There are 12 crystals that contain tin to choose from, and the target is a minimum direct gap of 3.63 eV, within 0.10 eV. Each candidate gets its own HSEsol calculation in the unnamed plane-wave code. Before these calculations, the crystal structures had been relaxed with PBE. The table below lists the mean atomic mass of each candidate, known beforehand.

```
candidate            mean atomic mass (u)
SnPb2Te2Se (P-3m1)                 144.55
Hf3SnO8 (I-42m)                     65.18
TiSi2SnO8 (Cmmm)                    29.23
ZrSn3S8 (R-3m)                      58.65
Ba2TiSnO6 (P4/mmm)                  53.72
TiSn3S8 (R-3m)                      55.04
SnPb4Te2Se3 (R3m)                  143.96
MgSnO3 (R-3)                        38.20
Ba3Ti2SnO9 (Cmmm)                   51.36
KLaSn2O6 (Fm-3m)                    51.14
ZrHfSn2O6 (P4/mmm)                  60.31
Sn2Pb4TeSeS4 (Amm2)                116.75
```

Earlier results for crystals that contain tin show that those with a higher mean atomic mass mostly have a smaller minimum direct gap, which helps guide the choice. To begin, Ba3Ti2SnO9 is calculated. Its minimum direct gap is 3.76 eV. Since the value is above the target, TiSn3S8 follows, its mean atomic mass of 55.04 u being higher. It returns 1.33 eV. Below the target, then. Next in line is Ba2TiSnO6, chosen for its lower mean atomic mass of 53.72 u, and it gives 3.41 eV. After three runs, the search ends without a match. Judging by the results so far and the rule that steered the search, the crystal being sought should have a mean atomic mass between 51.36 u and 53.72 u, yet none of the untried candidates falls in that range. The nearest result came from Ba3Ti2SnO9, at 3.76 eV.